# Finding a crystal with a chosen transverse speed of sound among crystals that contain mercury

The aim is to find which of 10 crystals that contain mercury has a transverse speed of sound of 1.344 km/s, within 0.010 km/s. The transverse speed of sound is calculated for one candidate at a time with r2SCAN in VASP.

Each candidate's mean atomic mass is known in advance and is given in the following table.

| candidate | mean atomic mass (u) |
|---|---|
| Cu2HgI4 (I-42m) | 119.3 |
| AlCdAgHgTe4 (I-4) | 119.8 |
| HgS (zinc blende) | 116.3 |
| CdHg4Se5 (Imm2) | 131.0 |
| Cu2HgSiTe3S (Cm) | 96.3 |
| HgSe (zinc blende) | 139.8 |
| Hg2TeS (I-42d) | 140.2 |
| Cd2HgSeS2 (P3m1) | 94.8 |
| HgTe (zinc blende) | 164.1 |
| CdHg4Te5 (Imm2) | 155.3 |

The next candidate was chosen using a trend from earlier results for crystals that contain mercury: a higher mean atomic mass mostly goes with a lower transverse speed of sound.

1. The first candidate is Cd2HgSeS2, and its transverse speed of sound comes out as 1.630 km/s.
2. This is too high, so a crystal with a higher mean atomic mass is next: AlCdAgHgTe4, whose mean atomic mass is 119.8 u. It gives 1.608 km/s.
3. The result is above the target, so we choose a crystal with a higher mean atomic mass, namely Hg2TeS (140.2 u). It gives 1.359 km/s.
4. The value lies above the target. The next candidate, CdHg4Te5, has a higher mean atomic mass of 155.3 u and gives 1.376 km/s.
5. Contrary to the rule of thumb, the result for CdHg4Te5 is further from the target. This means the mean atomic mass is not all that counts, and another candidate is needed. Since the value is too high, the next candidate is HgTe, with a higher mean atomic mass of 164.1 u. Its result is 1.343 km/s.

The search stopped here, since this crystal gives the required value within the tolerance.